This search asks which strain along [001] under uniaxial stress gives Fe6PdPt (P4/mmm) a transverse strain of -0.41 %, within 0.06 %. The calculations are done with PBEsol in the unnamed plane-wave code. Runs can be done at -1.5, -0.75, +0.75 and +1.5 %, but not at any setting in between or beyond.

The first run, at +1.5 %, gives -0.60 %. Physics helps here: a crystal that is stretched in one direction usually shrinks across it. As the current value is too low, we move to -0.75 %. The result is 0.31 %. From a straight line through the two latest results, the target should be reached at about +1.03 %. Running at +0.75 %, the nearest option, gives -0.31 %. Between +0.75 % and +1.5 %, two neighbouring settings, the result crosses the target of -0.41 %, yet neither result is close enough to count. The best we can offer is +0.75 %, which gives -0.31 %. Linear interpolation places the target near +1.01 %.